Candidates from 10 crystals of space group Amm2 are calculated one by one with r2SCAN in the unnamed code until one has an effective hole mass of 0.678 mₑ within 0.040 mₑ.

The table lists the minimum direct gap of each candidate from previous calculations.

```
candidate,minimum direct gap (eV)
SrCaTi2O6,2.83
SrNb6O16,2.87
GePN3,1.59
KLuTi2O6,3.24
KScHf2O6,4.19
SnPN3,2.04
SiPN3,2.11
MgZn2CdO4,1.17
Ba2VSbO6,3.23
Hf3SnO8,3.75
```

The choice uses the trend found earlier for crystals of space group Amm2: a larger minimum direct gap mostly comes with a larger effective hole mass. SrNb6O16 comes first and gives 2.533 mₑ. A smaller minimum direct gap should lower the result, so MgZn2CdO4 (1.17 eV) is calculated next, giving 0.663 mₑ. The search therefore ends here, with this crystal as the one sought.